Searching among crystals of three elements for a given elastic constant C12

Which of the 10 crystals of three elements has an elastic constant C12 of 33 GPa, within 5 GPa? We calculate the elastic constant C12 of one candidate after another with r2SCAN+SOC in the unnamed code. Earlier calculations provide the mean nearest-neighbour distance for each of the candidates, which we collect in the table below.

```
candidate     structure  mean nearest-neighbour distance (Å)
Sr3BiP            Pm-3m                                3.119
NbRuSb     half-Heusler                                2.668
Y2InPb5          I4/mmm                                3.382
Y2Al5In          I4/mmm                                3.042
Ga4PN3            P-43m                                2.033
In4PN3            P-43m                                2.238
PdMoSi2          P4/mmm                                2.594
Sr3BiAs           Pm-3m                                3.173
TaRuSb     half-Heusler                                2.664
AlIn2Sb3          P-3m1                                2.946
```

Among crystals of three elements, a larger mean nearest-neighbour distance has mostly gone together with a lower elastic constant C12 in earlier results. This trend, which we apply only within crystals of three elements, guides our choice.

1. For the first candidate, AlIn2Sb3, the calculation gives 43 GPa.
2. Since the result is above the target, we turn to a crystal with a larger mean nearest-neighbour distance, namely Y2Al5In (3.042 Å). It gives 32 GPa.

The search is thus finished after two runs, since this crystal is the one we set out to find.